Here the goal is a minimum direct gap of 1.80 eV for Na2HgO2 (I4/mmm), within 0.01 eV, and the setting to vary is strain along [100] under uniaxial stress. All runs use PBEsol in ABINIT 10.8.3. The available runs are at -1.5, -1, -0.5 and 0 %, and computing at any other setting was not possible.

I began at 0 % and got 1.83 eV. With the first run at the end of the range already too high, the search could only move one way. Running -1 % gave 1.77 eV.

Based on a straight line through the previous two runs, about -0.50 % should do it. Running at -0.5 %, the nearest option, gives 1.80 eV. With that, the target is met within tolerance and no further runs are needed.

If you want to check the numbers, every run is in the table below, in the order of the steps above.

<table>
<tr><th>strain (%)</th><th>minimum direct gap (eV)</th></tr>
<tr><td>0</td><td>1.83</td></tr>
<tr><td>-1</td><td>1.77</td></tr>
<tr><td>-0.5</td><td>1.80</td></tr>
</table>